# Finding the thickness of a film with (010) faces at which TaNb2N3 (Cm) reaches a given work function

The question was which thickness of a film with (010) faces gave TaNb2N3 (Cm) a work function of 4.18 eV, within 0.01 eV. It was answered with calculations using PBEsol in Quantum ESPRESSO 7.5. The set of settings at which runs could be made was restricted to 4.4, 5.9, 7.3 and 8.8 Å.

A first calculation was made at 4.4 Å. The result was 3.99 eV. The first run sat at one end of the range of settings and fell short of the target. With settings left on one side only, 5.9 Å was chosen next. It gave 4.18 eV. The tolerance was met at this point, and the search ended.